**The share of S replaced by Te at which NbWS4 (single layer) reaches a target formation energy**

Using MACE-MPA-0 in MACE 0.3.16, we determine the share of S replaced by Te at which NbWS4 (single layer) attains a formation energy of -0.2711 eV/atom, to within 0.0300 eV/atom. We compute this quantity only at 0, 25, 50, 75 and 100 %.

The search begins at 50 %, which yields -0.5971 eV/atom. This is too low, and a single run does not show which way to go, so we add a second run at 25 %, which gives -0.7384 eV/atom. This moves away from the target. Turning to the other side, we run at 100 % and obtain -0.2784 eV/atom. The result meets the tolerance, and no further runs are needed.

The following table collects every run in the order we carried it out.

```
share replaced (%)  formation energy (eV/atom)
50                                     -0.5971
25                                     -0.7384
100                                    -0.2784
```